# Selecting one of the crystals of space group Pmc2_1 by its density

The aim is to find, among 9 crystals of space group Pmc2_1, a crystal whose density is 3.31 g/cm³ within 0.20 g/cm³. Each candidate is calculated in turn with LDA in VASP. The mean atomic mass of each candidate is already known and is listed below.

| candidate | mean atomic mass (u) |
|---|---|
| CoPdSi2 | 55 |
| Ta3NbPt2 | 171 |
| LiGe3P3 | 45 |
| GaAlN2 | 31 |
| HfTiO4 | 48 |
| GaAlP2 | 40 |
| NaLaI4 | 112 |
| GaAlAs2 | 62 |
| NiPdGe2 | 78 |

Earlier results for crystals of space group Pmc2_1 show that those with a higher mean atomic mass mostly have a higher density. This guides the choice among the candidates.

The first calculation, for CoPdSi2, gives 7.26 g/cm³.

Since the value is too high, GaAlP2 is taken next for its lower mean atomic mass of 40 u. The result is 3.31 g/cm³.

This value is within the tolerance. The search ends with this crystal, after two runs.